The question here is which pressure brings the volume per atom of V2RuMo (Heusler) to 13.687 Å³, within 0.020 Å³. We answer it with r2SCAN calculations in VASP 6.6.1. The choice is limited to the settings that can actually be calculated, namely 0, 1.5, 3, 4.5 and 6 GPa.

We start at 0 GPa and get 13.811 Å³. With the current value too high, we can use a simple physical fact. Pressure lowers the volume per atom. Following this, the search moves to 1.5 GPa and obtains 13.731 Å³. A straight line through the last two runs reaches the target at about 2.3 GPa. The nearest available setting is 3 GPa, which gives 13.654 Å³. Neither 1.5 GPa nor 3 GPa works. These neighbouring settings give results on either side of the target of 13.687 Å³, but both fall outside the tolerance. The best we can do is 3 GPa, which gives 13.654 Å³, while a straight line between the two results crosses the target at about 2.4 GPa.

All of the runs mentioned so far are collected below, in the order they were done.

| pressure (GPa) | volume per atom (Å³) |
|---|---|
| 0 | 13.811 |
| 1.5 | 13.731 |
| 3 | 13.654 |